Density of In4Te2SeS (I-4m2) and the biaxial strain in the (001) plane required for a given value

This entry determines, by calculations with PBEsol in VASP, the biaxial strain in the (001) plane that brings the density of In4Te2SeS (I-4m2) to 6.37 g/cm³ within 0.02 g/cm³. The available runs are limited to the settings 0, +1.5, +3 and +4.5 %.

A first run at 0 % gives 6.50 g/cm³. The search has so far produced a value that is too high. Because stretching a crystal usually lowers its density, it proceeds to +1.5 %, where the result is 6.37 g/cm³. This falls within the tolerance of the target, so the search ends.